## A target density among crystals that contain nitrogen

Goal: find, among 10 crystals that contain nitrogen, a crystal whose density is 5.290 g/cm³ within 0.200 g/cm³. Calculations use r2SCAN in VASP 6.6.1, one candidate at a time. Known mean atomic mass for all candidates:

| candidate | mean atomic mass (u) |
|---|---|
| La2AsN (P4/nmm) | 91.69 |
| HfTa5N6 (P-62m) | 97.27 |
| Li2HN (R3m) | 7.22 |
| Na3Al3Ga2N6 (P-6) | 26.67 |
| YAlN2 (P3m1) | 35.98 |
| ZrTi2VN4 (P4/mmm) | 36.74 |
| Sc3InN4 (P2/c) | 38.21 |
| ZrNb5CN5 (P3m1) | 53.15 |
| Zr4MoN5 (Immm) | 53.09 |
| ZrNb4N5 (C2/m) | 53.29 |

Within crystals that contain nitrogen, earlier results mostly pair a higher mean atomic mass with a higher density. The selection follows this.

First candidate: Li2HN, with a density of 1.467 g/cm³. The result lies below the target, so the search moves to a higher mean atomic mass. Sc3InN4, at 38.21 u, gives 5.389 g/cm³. That matches the target within tolerance, and the search ends with this crystal.